### The formation energy of crystals that contain tin and the search for a given value

The question was which of 10 crystals that contain tin has a formation energy of -3.13 eV/atom, within 0.10 eV/atom. The formation energy had to be calculated with r2SCAN+D3(BJ) in the unnamed plane-wave code for one candidate at a time. As a starting point, here are the mean nearest-neighbour distances of the candidates from earlier calculations.

```
candidate    structure  mean nearest-neighbour distance (Å)
Hf2Sn2SeS7        P3m1                               2.5676
Ti2Sn2SeS7        P3m1                               2.5080
Sn4TeS7           P3m1                               2.6019
ZrSn3Se8          P2/m                               2.6974
Li2SnF6           P321                               1.9523
ZrSnO4          I4_1/a                               2.0038
Li6Si2SnF18         P3                               1.8131
Li6SiSn2F18         P3                               1.8772
Zr2Sn2SeS7        P3m1                               2.5795
ZrSnTe4           P2/m                               2.9133
```

For crystals that contain tin, earlier results indicate that the formation energy is mostly higher where the mean nearest-neighbour distance is larger. The choice of candidates followed this.

The search began with Hf2Sn2SeS7, which gave -1.22 eV/atom. Since this exceeds the target, I turned to a crystal with a smaller mean nearest-neighbour distance, namely Li6SiSn2F18 (1.8772 Å), and obtained -3.12 eV/atom. That result identifies the crystal I was looking for, and no further candidates were examined.